Finding the thickness of a film with (11-20) faces that gives LiAlS2 (P3m1) a chosen minimum direct gap

For LiAlS2 (P3m1), we look for the thickness of a film with (11-20) faces that gives a minimum direct gap of 2.91 eV (within 0.03 eV). Calculations with PBEsol in ABINIT will tell us. Our choice is limited to 5.6, 7.5, 9.4 and 11.3 Å. Any other setting is outside what we can compute.

We start at 7.5 Å. The result is 2.70 eV. The result lies below the target. One run gives no direction, so we test 9.4 Å. That gives 2.47 eV. Wrong direction. The next run is on the other side, at 5.6 Å. There the value is 2.91 eV. That meets the tolerance. No further runs are needed.

The runs above are summarised below. Read the table from top to bottom to follow the order of work.

| thickness (Å) | minimum direct gap (eV) |
|---|---|
| 7.5 | 2.70 |
| 9.4 | 2.47 |
| 5.6 | 2.91 |